This section locates the isotropic strain at which the calculated shortest interatomic distance of YP (zinc blende) equals 2.811 Å, within 0.002 Å. All runs use r2SCAN in the unnamed plane-wave code. The accessible settings are restricted to 0, +2.98, +3.4 and +3.63 %.

Starting from 0 %, the calculation gives 2.723 Å. The value obtained so far is too low. It is known that stretching the lattice lengthens the bonds, so the search moves to +3.4 % and obtains 2.816 Å. The target lies between the results at 0 % and +3.4 %, so +2.98 % is next. It gives 2.804 Å. Between the neighbouring settings +2.98 % and +3.4 %, the results enclose the target of 2.811 Å without either falling inside the tolerance. The best available value is 2.816 Å, obtained with +3.4 %. Interpolating linearly, the target would be reached at about +3.23 %.